## Screening films with (110) faces for a given surface energy

Which of these 11 films with (110) faces has a surface energy of 0.83 J/m², within 0.04 J/m²? To find out, we calculate the surface energy candidate by candidate, with SevenNet-0+D3(BJ) in SevenNet. Before starting, it helps to recall the mean nearest-neighbour distance of the candidates, known from earlier calculations:

```json
[
  {"candidate": "BeO(110)", "crystal structure": "P4_2/mnm", "film": "11.4 Å", "mean nearest-neighbour distance (Å)": 1.5458},
  {"candidate": "LiCl(110)", "crystal structure": "rock salt", "film": "9.1 Å", "mean nearest-neighbour distance (Å)": 2.4371},
  {"candidate": "Y2Si2O7(110)", "crystal structure": "C2/m", "film": "10.8 Å", "mean nearest-neighbour distance (Å)": 1.7443},
  {"candidate": "Sc2Si2O7(110)", "crystal structure": "C2/m", "film": "15.2 Å", "mean nearest-neighbour distance (Å)": 1.7156},
  {"candidate": "ZrTiO4(110)", "crystal structure": "C2/m", "film": "7.3 Å", "mean nearest-neighbour distance (Å)": 1.9114},
  {"candidate": "Cs2TiBr2Cl4(110)", "crystal structure": "Imm2", "film": "6.0 Å", "mean nearest-neighbour distance (Å)": 2.6693},
  {"candidate": "TiO2(110)", "crystal structure": "P4_2/mnm", "film": "6.5 Å", "mean nearest-neighbour distance (Å)": 1.8587},
  {"candidate": "Ca3BN3(110)", "crystal structure": "P4/mmm", "film": "5.0 Å", "mean nearest-neighbour distance (Å)": 1.8741},
  {"candidate": "LaOF(110)", "crystal structure": "half-Heusler", "film": "8.2 Å", "mean nearest-neighbour distance (Å)": 2.3424},
  {"candidate": "SnS2(110)", "crystal structure": "Pa-3", "film": "6.8 Å", "mean nearest-neighbour distance (Å)": 2.4104},
  {"candidate": "CdSe(110)", "crystal structure": "zinc blende", "film": "8.6 Å", "mean nearest-neighbour distance (Å)": 2.6162}
]
```

For films with (110) faces, earlier results suggest a simple trend: the mean nearest-neighbour distance and the surface energy tend to move in opposite directions, so a larger mean nearest-neighbour distance mostly means a lower surface energy. We let this trend guide the search. We begin with CdSe(110), which gives 0.45 J/m². That lies below the target, so we look for a smaller mean nearest-neighbour distance. The choice is LiCl(110), whose mean nearest-neighbour distance is 2.4371 Å, and the result is 0.56 J/m². A linear estimate gives a mean nearest-neighbour distance of about 1.9975 Å. Among the remaining candidates, ZrTiO4(110) comes closest at 1.9114 Å. It gives 0.80 J/m². This is close enough to the target, so we have found the crystal in question.